### Setting the minimum direct gap of LiSiBO4 (I-4) by pressure

This search uses PBEsol in VASP 6.6.1 to find out at which pressure the minimum direct gap of LiSiBO4 (I-4) comes to 7.350 eV, within 0.040 eV. The available settings are limited to 0, 5, 10 and 15 GPa.

The search opens with a run at 0 GPa. The result is 6.963 eV.

Run one used an extreme setting, and its value was too low. That leaves settings on one side only, and 5 GPa comes next, giving 7.324 eV.

Close enough to 7.350 eV, so no further runs are needed.